I search for the thickness of a film with (11-20) faces that brings the ionisation energy of Cd2TeSe (P3m1) to 5.61 eV ± 0.01 eV, calculating with PBE in Quantum ESPRESSO 7.5. The settings I can compute are limited to 4.5, 6.8, 9.1 and 11.3 Å.

The first run, at 9.1 Å, gives 5.57 eV. Too low so far. I probe 11.3 Å to see which way the value moves, and obtain 5.44 eV.

Wrong direction. I switch to 6.8 Å on the other side and get 5.60 eV. This meets the target within the tolerance, which ends the search after three runs.